Which of 11 films with (100) faces that contain phosphorus has an electron affinity of 4.014 eV, within 0.040 eV? We calculate the electron affinity for one candidate at a time with HSE06@PBE in GPAW 26.7.0. These calculations start from structures relaxed with PBE.

For each candidate the band gap is already known from previous calculations, as shown below.

| candidate | crystal structure | film | band gap (eV) |
|---|---|---|---|
| In3AsP2(100) | I-4m2 | 8.5 Å | 1.6 |
| Al10Ga5As9P6(100) | – | 10 Å, P at the surface | 1.6 |
| In5AsP4(100) | Imm2 | 6.4 Å | 1.2 |
| Ga4AsP2N(100) | – | 8 Å, N at the surface | 2.1 |
| GaAlP2(100) | P-4m2 | 17.5 Å | 1.9 |
| AlIn2AsP2(100) | Imm2 | 8.3 Å | 2.1 |
| Al3AsP2(100) | I-4m2 | 7.9 Å | 2.0 |
| Al5P4N(100) | Imm2 | 5.6 Å | 1.2 |
| Al4GaP5(100) | I-4 | 17.4 Å | 1.6 |
| Ga4In2AsP4N(100) | – | 8 Å, N at the surface | 1.6 |
| Al3Ga2As3P2(100) | Imm2 | 6.0 Å | 1.0 |

The search is guided by earlier results for films with (100) faces that contain phosphorus: where the band gap is larger, the electron affinity is mostly smaller.

First we calculate Al3Ga2As3P2(100): the electron affinity is 4.776 eV. The result exceeds the target. We pick a crystal with a larger band gap, GaAlP2(100) at 1.9 eV, and obtain 4.087 eV. The last two results, joined by a straight line, point to a band gap near 2.0 eV. Running Al3AsP2(100), whose band gap of 2.0 eV is the nearest among those left, gives 4.005 eV. This crystal is the one that was looked for, and the search ends.